The question is which biaxial strain in the (0001) plane gives WSeS (P3m1) a mean nearest-neighbour distance of 2.487 Å, within 0.001 Å. Runs at several settings with rev-vdW-DF2 in CP2K answer it. For reference, the available settings are 0, +0.8, +1.6 and +2.4 %, and no others.

The first run, at 0 %, gives 2.475 Å. The value so far is too low. Since stretching a crystal usually moves its atoms apart, the next run moves to +0.8 %, which gives 2.481 Å.

A straight line through the last two runs reaches the target at about +1.60 %. The nearest available setting is +1.6 %, which gives 2.486 Å. This falls within the tolerance, so the search is complete.